Among 15 crystals that contain magnesium, one with a maximum zone-centre phonon frequency without LO shift of 174 cm⁻¹ (tolerance 20 cm⁻¹) is sought. The maximum zone-centre phonon frequency without LO shift is calculated candidate by candidate using PBEsol in Quantum ESPRESSO 7.5. The mean atomic mass of each candidate is already known and is listed below.

| candidate | structure | mean atomic mass (u) |
|---|---|---|
| Mg3CdF8 | Cmmm | 28 |
| MgCdSe2 | R-3m | 74 |
| Mg3TeC | Pm-3m | 43 |
| MgBe2P2 | P-3m1 | 21 |
| MgS | NiAs type | 28 |
| MgAgSb | half-Heusler | 85 |
| MgZn3S4 | P3m1 | 44 |
| LiMgAs | Pnma | 35 |
| MgC2 | I4/mmm | 16 |
| MgSe | P4_2/mnm | 52 |
| MgNi3B | Pm-3m | 42 |
| SrMg2N2 | P-3m1 | 33 |
| Ca2MgAsN | P4/mmm | 39 |
| MgZnCd2S4 | P3m1 | 55 |
| Mg4Sc | I4/m | 28 |

Earlier results for crystals that contain magnesium show that those with a higher mean atomic mass mostly have a lower maximum zone-centre phonon frequency without LO shift, which guides the choice of candidate.

1. The first candidate is MgBe2P2, with a maximum zone-centre phonon frequency without LO shift of 526 cm⁻¹.
2. Since this lies above the target, the next candidate is Ca2MgAsN, with a higher mean atomic mass of 39 u. It gives 546 cm⁻¹.
3. Ca2MgAsN goes against the expected trend, moving the result away from the target. Other factors besides the mean atomic mass must matter. As the result is too high, the search moves to a higher mean atomic mass, choosing MgZnCd2S4 (55 u). This gives 369 cm⁻¹.
4. A linear estimate from the last two results points to a mean atomic mass of roughly 73 u. The closest remaining candidate is MgCdSe2, at 74 u, which gives 248 cm⁻¹.
5. As the result is too high, the search moves to a higher mean atomic mass, choosing MgAgSb (85 u). This gives 180 cm⁻¹.

The search is complete after five runs, as this is the crystal sought.